We want to find the pressure at which Al2GaAs3 (Imm2) has a density of 4.653 g/cm³, allowing a tolerance of 0.020 g/cm³. The calculations use GFN1-xTB in tblite 0.8.0. The available settings for this search are 0, 1.5, 3, 4.5 and 6 GPa, so the answer has to be taken from these alone.

A first calculation at 1.5 GPa gives a value of 4.395 g/cm³. With the value too low, the choice of the next setting follows from the fact that pressure raises the density. Accordingly, 4.5 GPa is tried next, and it yields 4.565 g/cm³. Drawing a straight line through the two most recent points gives roughly 6.1 GPa for the target. The closest setting we can use is 6 GPa, and it yields 4.642 g/cm³. The search is therefore complete after three runs.

The complete set of runs, in order of execution, is given in the table that follows.

| pressure (GPa) | density (g/cm³) |
|---|---|
| 1.5 | 4.395 |
| 4.5 | 4.565 |
| 6 | 4.642 |